**BN (P6_3/mmc): lattice parameter a controlled by share of N replaced by P**

A series of GFN1-xTB calculations with tblite was used to identify the share of N replaced by P at which the lattice parameter a of BN (P6_3/mmc) comes to 2.9675 Å, within 0.0400 Å. Calculations are available only at the following settings: 0, 66.7, 83.3 and 100 %.

At 83.3 %, the calculation gives 3.1158 Å. The result is too high. Because one run does not reveal the trend, a further calculation at 66.7 % was carried out, giving 2.9796 Å. This agrees with the target of 2.9675 Å within the tolerance, and the search ends after two runs.